# The pressure at which SnTe (rock salt) reaches a target density

Calculations with r2SCAN in VASP were used to find the pressure at which SnTe (rock salt) has a density of 6.401 g/cm³, within 0.010 g/cm³. Runs can be performed at 0, 0.5, 1, 1.5 and 2 GPa, and at no other setting.

At 0 GPa, the first calculation gave 6.325 g/cm³.

So far the result is too low. It is known that pressure raises the density. The search therefore moves to 0.5 GPa. There the value is 6.395 g/cm³.

This meets the tolerance. In total, the search required two runs.